This search looks through 12 films that contain germanium for an ionisation energy of 4.511 eV, within 0.100 eV. I ran r2SCAN calculations in VASP for one candidate after another. For each candidate, the band gap from earlier calculations is as follows.

| candidate | crystal structure | film | band gap (eV) |
|---|---|---|---|
| MgGeO3(001) | Pnma | 7.4 Å | 2.405 |
| SiGeO4(001) | P-42_1m | 11.2 Å | 1.630 |
| Ca2Ge(010) | Pnma | 7.2 Å | 0.241 |
| TiGeO4(100) | I-4m2 | 3.7 Å | 4.012 |
| Si2Ge(11-20) | P3m1 | 7.8 Å, H-capped | 1.456 |
| GeSn(100) | Pmna | 6.4 Å, H-capped | 1.088 |
| SiGe3(11-20) | R3m | 9.9 Å, H-capped | 1.230 |
| Si4GeSn(010) | Imm2 | 12.0 Å, H-capped | 0.679 |
| Ge2Sn(100) | C2/m | 12.6 Å, H-capped | 0.403 |
| Ca2GeSn(010) | Amm2 | 4.6 Å | 0.193 |
| Si2GeSnC2(010) | Cm | 3.4 Å | 1.561 |
| Si2Ge3Sn(11-20) | P3m1 | 6.1 Å, H-capped | 1.703 |

Earlier results for films that contain germanium link the two properties: a larger band gap mostly means a higher ionisation energy. I pick the candidate accordingly.

My first calculation was for TiGeO4(100). It gave 8.491 eV. The result is above the target. Next came Si2Ge(11-20), with a smaller band gap of 1.456 eV, which gave 4.765 eV. From a straight line through the last two results, the target lies at a band gap of about 1.282 eV. The run for SiGe3(11-20), the nearest remaining candidate at 1.230 eV, gave 4.543 eV. That matches the target of 4.511 eV within the tolerance, so this is the crystal I was after.